This study searches 11 crystals of space group R3 for an elastic constant C12 of 155.16 GPa within 5.00 GPa. Each candidate is evaluated in turn with PBE as implemented in the unnamed plane-wave code. Earlier calculations provide the formation energy for every candidate, as summarised in the following table.

\begin{tabular}{lr}
\hline
candidate & formation energy (eV/atom) \\
\hline
Y2Sc3GaN6 & -1.40 \\
LuAl3O6 & -3.03 \\
LaGaBi2O6 & -1.81 \\
Li2TaPO6 & -2.29 \\
Ti2ZnGeO6 & -2.24 \\
Ge3Sn3As8 & 0.15 \\
LuScAlBiO6 & -2.68 \\
Zn2SiSnO6 & -1.76 \\
Mg2HfSiO6 & -2.85 \\
Ge3Sn3N8 & 0.28 \\
Ge3Sn3P8 & 0.19 \\
\hline
\end{tabular}

The choice of candidates is guided by the observation, from earlier results for crystals of space group R3, that a higher formation energy tends to coincide with a lower elastic constant C12. The search starts with Li2TaPO6, yielding 53.97 GPa. As this falls short of the target, a crystal with a lower formation energy is chosen next: LuAl3O6, with -3.03 eV/atom, which gives 158.05 GPa. The result agrees with 155.16 GPa within the tolerance, so this crystal is the one sought.